The aim is to find the biaxial strain in the (001) plane at which the mean nearest-neighbour distance of TiO2 (C2/m) comes to 1.872 Å, within 0.001 Å, using PET-OMat-S calculations in UPET 0.3.1. The accessible settings are limited to 0, +0.8, +1.6 and +2.4 %, and no intermediate values can be run.

The search starts at 0 %, which gives 1.866 Å. It is known that stretching a crystal usually moves its atoms apart. With the current value too low, the search moves to +0.8 %, and the run returns 1.872 Å. The search is complete, since this value is within the tolerance.